This brief records a search among 10 crystals that contain aluminium for a minimum direct gap of 3.7 eV (tolerance 0.1 eV). Each candidate is calculated in turn with VASP 6.6.1 at the LAK level.

Previous calculations give the following volumes per atom for the candidates.

| candidate | volume per atom (Å³) |
|---|---|
| AlAuS2 (P-3m1) | 18.5 |
| Al3As2P (I-4m2) | 22.6 |
| GaAl3N4 (P-4m2) | 10.8 |
| AlBiO3 (R3c) | 11.4 |
| LiAlO2 (I4_1/amd) | 7.8 |
| AlCuS2 (R3m) | 19.2 |
| Al3GaAs2P2 (Pm) | 22.2 |
| ScAl2Ga3N6 (P31m) | 11.8 |
| AlBN2 (R3m) | 8.3 |
| LaAlO3 (R-3c) | 11.1 |

For crystals that contain aluminium, previous results indicate that the minimum direct gap is mostly smaller where the volume per atom is larger. The choice of candidates is guided accordingly. The search starts with AlCuS2, and the result is 0.3 eV. The last value being too low, GaAl3N4 follows, with a smaller volume per atom of 10.8 Å³. It returns 4.3 eV. A straight line through the last two results puts the target at a volume per atom of about 12.1 Å³. Of the remaining candidates, ScAl2Ga3N6 comes closest (11.8 Å³), and it gives 3.5 eV. The straight line through the two most recent results reaches the target near a volume per atom of 11.6 Å³. AlBiO3, with 11.4 Å³, is the closest candidate left. Its result is 3.7 eV. This is the crystal that was sought, and the search ends here.